**Search over the pressure for a target density in GaN (wurtzite)**

The target is a density of 6.36 g/cm³ ± 0.02 g/cm³ for GaN (wurtzite). The pressure is varied and each setting is evaluated with PBEsol in VASP. Calculations are available only at the following settings: 0, 4, 8 and 16 GPa.

The first run, at 0 GPa, gives 6.12 g/cm³.

The result so far is too low. Given that pressure raises the density, 4 GPa is chosen next and yields 6.25 g/cm³.

The linear estimate is 7.4 GPa. The nearest setting, 8 GPa, is calculated next and gives 6.36 g/cm³.

This meets the target of 6.36 g/cm³ within tolerance, and the search stops.